For TiCoGe (P-62m), the volume per atom depends on the pressure. Using PBEsol in VASP 6.6.1, we search for the pressure that gives 12.93 Å³, within 0.03 Å³. Consider only 0, 2.5, 5 and 10 GPa, since runs at any other setting are not possible here.

A first calculation at 0 GPa gives 13.26 Å³. The value so far is too high. Since pressure lowers the volume per atom, the next setting is 5 GPa. It gives 12.93 Å³. The tolerance is satisfied, and the search is complete.